Aim: the biaxial strain in the (001) plane that brings the density of states near the Fermi level of Mo2B (I4/mcm) to 0.670 states/eV per atom, within 0.005 states/eV per atom. Method: LDA in CP2K. The crystal structures were relaxed beforehand with r2SCAN. The protocol allows runs at -2, -1, 0, +1 and +2 % and at no other settings.

Run 1 is at 0 %. It gives 0.708 states/eV per atom. Too high so far. Since a single point does not tell me the direction, I run at +2 % as well and obtain 0.769 states/eV per atom. Drawing a straight line through the last two runs puts the target at roughly -1.2 %. I take -1 %, the nearest available, and get 0.684 states/eV per atom. The last step went the right way, but not far enough. I go on to -2 % and obtain 0.670 states/eV per atom. That meets the target of 0.670 states/eV per atom within the tolerance, and the search ends after four runs.